# Matching a wanted mean nearest-neighbour distance among crystals of space group I4/mmm

The task is to find, among 11 crystals of space group I4/mmm, one with a mean nearest-neighbour distance of 2.1141 Å within 0.0100 Å. The mean nearest-neighbour distance is calculated with rigid-ion Morse in LAMMPS, candidate by candidate.

The candidates and their known mean atomic masses are listed below.

```
candidate      mean atomic mass (u)
Sr2SiO4                       38.19
Mg2SiO4                       20.10
Sr3Ti2O7                      39.22
Ca4ZnO5                       30.57
Ca2SiO4                       24.61
Mg4ZnO5                       24.26
MgZn2O3                       33.84
Mg2ZnO3                       27.00
Ba2SrCaTi4O12                 39.29
SiO2                          20.03
Ba2SiO4                       52.39
```

In earlier results for crystals of space group I4/mmm, the mean nearest-neighbour distance is mostly larger where the mean atomic mass is higher. This is used to pick candidates.

Starting with MgZn2O3, we obtain a mean nearest-neighbour distance of 2.0830 Å.

The value falls short, so we choose a higher mean atomic mass. Sr2SiO4, with 38.19 u, gives 2.0593 Å.

With Sr2SiO4, the value moved away from the target despite the guide, so mean atomic mass does not account for everything. Further candidates follow. Since the value is too low, we pick Ba2SrCaTi4O12, whose mean atomic mass is higher at 39.29 u. The result is 2.1201 Å.

This crystal is therefore the one looked for. Search complete after three runs.